At which biaxial strain in the (001) plane does MgAlInO4 (Imma) attain a density of 5.020 g/cm³, to within 0.006 g/cm³? This was determined from r2SCAN calculations performed with VASP 6.6.1. Calculations are available only at the following settings: -2.25, -1.5, -0.75 and 0 %.

The first run, at -1.5 %, gives 4.979 g/cm³.

Because stretching a crystal usually lowers its density, a value that is too low indicates on which side the target lies. The next run was therefore made at -2.25 % and yielded 5.020 g/cm³.

The tolerance is thus satisfied, and the search terminates after two runs.